It was to be determined at which biaxial strain in its plane the band gap of ZrTiS6 (single layer) comes to 0.554 eV within 0.020 eV. Calculations were performed with GPAW at the PBEsol level. The accessible settings are restricted to 0, +1.5, +3 and +4.5 %, and no runs are possible at any other value.

The first run, at +4.5 %, gave 0.697 eV.
A value above the target was obtained in the first run, which used a setting at one end of the range. The search is therefore continued on the one remaining side, with +3 %. The result is 0.650 eV.
A straight line through the last two runs reaches the target at about -0.1 %. The nearest available setting, 0 %, was used next and gave 0.519 eV.
According to a straight line through the last two runs, the target lies at about +0.8 %. The closest setting available, +1.5 %, gave 0.600 eV.
Between 0 % and +1.5 %, which are neighbours among the available settings, the target of 0.554 eV is passed, but neither of their results falls within the tolerance. The result closest to the target is that of 0 %, with 0.519 eV. By a straight line between the two results, the target would be reached at about +0.6 %.

The complete sequence of runs is given in the following table.

```
strain (%)  band gap (eV)
4.5                 0.697
3                   0.650
0                   0.519
1.5                 0.600
```